Target: a minimum direct gap of 1.324 eV for PtTe2 (single layer), within 0.020 eV. The setting varied is biaxial strain in its plane, and the minimum direct gap is calculated with HSE06@PBE using GPAW 26.7.0. The crystal structures had been relaxed with PBEsol before these calculations. Only the following settings can be checked: 0, +1, +2 and +4 %.

Starting at 0 % yields 1.448 eV. Too high at the extreme setting means every candidate left lies on one side of it. The next run uses +2 % and returns 1.205 eV. Drawing a straight line through the last two results puts the target near +1.0 %. At +1 %, the nearest setting available, the result is 1.327 eV. The result meets the target (1.324 eV) within tolerance. Search complete.